Among 11 crystals that contain chlorine, I looked for an effective electron mass of 0.452 mₑ to within 0.010 mₑ, calculating one candidate at a time with PBE in VASP 6.6.1. The table below lists the minimum direct gap for every candidate, taken from earlier calculations.

```
candidate           minimum direct gap (eV)
ZnPb2Cl6 (I4/mmm)                      2.78
Cs2NaYCl6 (Fm-3m)                      5.11
RbZn2BCl2O3 (R32)                      4.15
CdHgPCl (Pmm2)                         1.18
Cs2HfWCl6 (P-3m1)                      0.63
MgCl2 (rutile)                         4.51
NaAgCl2 (P4/mmm)                       3.24
Cs2YAgCl6 (Fm-3m)                      4.13
Ba2MgCl6 (P-3m1)                       4.26
Na3Ag2Cl5 (R-3m)                       2.65
Cs2Rb2BrCl3 (P4mm)                     4.61
```

For crystals that contain chlorine, earlier results show a clear tendency: a larger minimum direct gap mostly comes with a larger effective electron mass. I let this guide the choice. The first candidate is Ba2MgCl6, and its effective electron mass comes out as 0.509 mₑ. The result is above the target, so I picked Cs2YAgCl6, whose minimum direct gap is smaller at 4.13 eV. It gives 0.404 mₑ. The value is too low, so the next candidate has a larger minimum direct gap: RbZn2BCl2O3, at 4.15 eV, giving 0.492 mₑ. After three runs, the search ends without a match. Going by the results so far and the rule I used to steer the search, the crystal I was after should have a minimum direct gap between 4.13 eV and 4.15 eV. Yet none of the candidates I had not tried falls in that range. The closest I came was RbZn2BCl2O3, at 0.492 mₑ.